## Ni3PdGe4 (Pm): setting the mean nearest-neighbour distance by biaxial strain in the (010) plane

The question is which biaxial strain in the (010) plane brings the mean nearest-neighbour distance of Ni3PdGe4 (Pm) to 2.3642 Å, within 0.0005 Å. Calculations with PBEsol in VASP 6.6.1 answer it. The available settings are -2.4, -1.6, -0.8 and 0 %. No others can be run.

Starting at -1.6 % yields 2.3571 Å. The value so far is too low. It is known that stretching a crystal usually moves its atoms apart. This points to -0.8 %. The run there gave 2.3609 Å.

A straight line through the last two runs reaches the target near -0.11 %. The nearest available setting is 0 %. It gives 2.3642 Å. The value falls inside the tolerance. The search took three runs in all.